At which biaxial strain in its plane does Sb2Te2S (single layer) reach an ionisation energy of 5.13 eV, within 0.02 eV? We settle this with PBE calculations done in VASP 6.6.1. We can run the calculation at -2.4, -1.2, 0, +1.2 and +2.4 %, but not at settings between these values.

At 0 %, the starting point, the result is 5.20 eV. Too high, and with one run we do not know in which direction to change the setting. The second run, at +1.2 %, gives 5.27 eV. From a linear estimate through the last two points, the target lies near −1.2 %. We ran the closest available setting, −1.2 %, and obtained 5.12 eV. That meets the target of 5.13 eV within the tolerance, which ends the search after three runs.